Task: among 9 crystals of space group C2/m, find one with a Fermi velocity of 2.974 ×10⁵ m/s, within 0.080 ×10⁵ m/s. Each candidate is calculated separately with LDA in VASP 6.6.1.

Earlier calculations give the volume per atom of each candidate, listed in the table below.

<table>
<tr><th>candidate</th><th>volume per atom (Å³)</th></tr>
<tr><td>NiCu</td><td>10.443</td></tr>
<tr><td>MnCoNi2</td><td>9.907</td></tr>
<tr><td>InNiPt2</td><td>14.727</td></tr>
<tr><td>ZnNiPt2</td><td>13.270</td></tr>
<tr><td>CoGeTe2</td><td>20.200</td></tr>
<tr><td>CdNiPt2</td><td>14.453</td></tr>
<tr><td>CoNi2Ru</td><td>10.788</td></tr>
<tr><td>FeCoNi2</td><td>10.182</td></tr>
<tr><td>NiRu</td><td>11.681</td></tr>
</table>

To pick the next candidate, we use a trend seen in earlier results for crystals of space group C2/m: a larger volume per atom mostly comes with a higher Fermi velocity. The search begins with InNiPt2, whose Fermi velocity is 4.128 ×10⁵ m/s. That is too high, so the next candidate should have a smaller volume per atom: CoNi2Ru, with 10.788 Å³. It gives 2.229 ×10⁵ m/s. A straight line through the last two results puts the target at a volume per atom of about 12.333 Å³. Among the candidates left, NiRu comes nearest (11.681 Å³), and it gives 3.424 ×10⁵ m/s. Here the search comes to an end without finding a suitable crystal. Based on the results and on the rule used to choose candidates, a volume per atom between 10.788 Å³ and 11.681 Å³ would be needed, but none of the untried candidates has one. For reference, the closest result was for NiRu, at 3.424 ×10⁵ m/s.